# On the biaxial strain in the (001) plane required for a chosen in-plane stress in Li6HS2I (C2)

The aim is to find the biaxial strain in the (001) plane at which Li6HS2I (C2) has an in-plane stress of -1.519 GPa, to within 0.100 GPa. Each run uses MACE-MPA-0 in MACE 0.3.16. The accessible settings are limited to -3, -1.5, +1.5 and +3 %.

Starting at +1.5 %, the calculation returns 0.751 GPa.

The current result is too high, and more stretching needs more tensile stress. This points to -3 % as the next setting. The run there gives -1.550 GPa.

With the target at -1.519 GPa, the result falls within the tolerance. The search therefore stops.